To find the share of Sc replaced by Y at which Sc2AsTe (R-3m) attains a volume per atom of 22.71 Å³, within 0.20 Å³, we performed a series of HSE06 calculations with the unnamed plane-wave code. Since runs are possible only at 0, 33.3, 50, 83.3 and 100 %, the answer is restricted to these values.

The first calculation, at 100 %, gives 26.71 Å³. With the first run at the edge of the range giving too high a value, the search could continue in one direction only, and the run at 50 % then gave 24.73 Å³. The last step moved the value in the right direction but not far enough, so we continued to 33.3 %, which gives 24.07 Å³. Because the value moved towards the target but fell short, we went on to 0 %, where the calculation yields 22.70 Å³. At 0 %, the value of 22.70 Å³ meets the target of 22.71 Å³, after four runs in total. If one interpolates between the runs, the target of exactly 22.71 Å³ is reached near 0.2 %.